For SiO2 (rutile), we search for the shear strain between [001] and [110] that gives a mean nearest-neighbour distance of 1.7387 Å within 0.0008 Å, calculating each setting with LDA in the unnamed code. Keep in mind that calculations are available only at 0, +1.5, +3 and +4.5 %, so the answer has to be one of these settings.

The calculation at 0 % comes out at 1.7538 Å. Result of the first run, at an extreme setting: too high. Settings on one side are therefore excluded, and +3 % is run next. It gives 1.7435 Å. A straight line through the last two runs reaches the target at about +4.4 %. The nearest available setting is +4.5 %, which gives 1.7386 Å. This is within the tolerance, so the search stops here.